For WO3 (ReO3 type), which biaxial strain in the (001) plane gives a mean nearest-neighbour distance of 1.949 Å? Within 0.001 Å is close enough. Calculations with PET-OMat-S in UPET 0.3.1 will tell. Calculations can be run at 0, +0.8, +1.6 and +2.4 %, and at no other setting.

The first run is at 0 %. It gives 1.929 Å.

The current value is too low. It is known that stretching a crystal usually moves its atoms apart. This points towards +0.8 %, which gives 1.935 Å.

On a straight line through the last two results, the target lies at about +2.67 %. At +2.4 %, the nearest available setting, we get 1.949 Å.

The target is met, so the search finishes.